Choice of biaxial strain in the (11-20) plane for a target strain normal to the plane in InCuO2 (R-3m)

The task in this entry is to find the biaxial strain in the (11-20) plane at which the strain normal to the plane of InCuO2 (R-3m) comes to -0.87 %, with a tolerance of 0.20 %. I use SevenNet-l3i5 in SevenNet. For this question I am restricted to runs at -1.6, -0.8, +0.8 and +1.6 %.

Beginning with -0.8 %, I get 0.91 %.
I next try +1.6 %, because the current value is too high and a crystal that is stretched in a plane usually gets thinner across it. The run gives -1.65 %.
A linear estimate from the last two runs puts the target near +0.87 %. I run at +0.8 %, the closest available setting, and get -0.85 %.
This is within the tolerance, so I stop here.

The following table collects the runs I have described, kept in the order I ran them.

```
strain (%)  normal strain (%)
-0.8                     0.91
1.6                     -1.65
0.8                     -0.85
```